We go through 12 crystals that contain copper one at a time, computing the formation energy with MACE-MPA-0 in MACE 0.3.16, until one lands within 0.070 eV/atom of −1.694 eV/atom. Earlier calculations give the mean nearest-neighbour distance for each candidate, listed in the table below.

| candidate | structure | mean nearest-neighbour distance (Å) |
|---|---|---|
| ScCuS2 | I-42d | 2.38 |
| Al2CoCu | P4/mmm | 2.49 |
| InCu6Sn | P-6m2 | 2.64 |
| In2Ni2CuAg | Amm2 | 2.56 |
| Zr2Cu | I4/mmm | 2.87 |
| CuAg | C2/m | 2.62 |
| Rb2InCuCl6 | Fm-3m | 2.77 |
| CuIr | WC type | 2.65 |
| Mg2ZnCuO4 | Amm2 | 1.96 |
| AlGa2InCu2O8 | Pm | 1.95 |
| Al3NiCuRu | Amm2 | 2.48 |
| CuAgPdSn | Pmn2_1 | 2.78 |

For crystals that contain copper, earlier results link a larger mean nearest-neighbour distance to a higher formation energy in most cases. That guides which candidate comes next.

1. We begin the search at Rb2InCuCl6, which yields −1.441 eV/atom.
2. We need a lower value and turn to CuIr, with a smaller mean nearest-neighbour distance of 2.65 Å. It returns 0.100 eV/atom.
3. The result for CuIr moves away from the target, against the rule of thumb. So the mean nearest-neighbour distance is not all that counts, and we continue. We need a lower value and turn to AlGa2InCu2O8, with a smaller mean nearest-neighbour distance of 1.95 Å. It returns −1.669 eV/atom.

This is the crystal we want, and the search ends.